## Picking one of the crystals of space group C2/c by its density

We search 8 crystals of space group C2/c for a density of 6.9 g/cm³. The tolerance is 0.2 g/cm³. Candidates are calculated one at a time with SevenNet-0+D3(BJ) in SevenNet 0.13.0.

Each candidate's mean atomic mass is known in advance, as follows:

| candidate | mean atomic mass (u) |
|---|---|
| CuSe2O5 | 38 |
| ZnP2O6 | 25 |
| CF4 | 18 |
| Li6Hf2O7 | 34 |
| Cd2HgF6 | 60 |
| SiO2 | 20 |
| YTaO4 | 56 |
| FeC5O5 | 18 |

For crystals of space group C2/c, mean atomic mass and density tend to rise together. A higher mean atomic mass mostly means a higher density. This trend steers the search. We start with ZnP2O6. The result is 3.6 g/cm³. We are below the target. We pick a crystal with a higher mean atomic mass. That is YTaO4, with 56 u, and it gives 7.5 g/cm³. The last result is too high. So the next candidate has a lower mean atomic mass: CuSe2O5, at 38 u. It gives 4.6 g/cm³. The search ends here without a match. From the results so far and the rule that guided the search, the wanted crystal should have a mean atomic mass between 38 u and 56 u. None of the untried candidates has a mean atomic mass in that range. The closest result was that of YTaO4, at 7.5 g/cm³.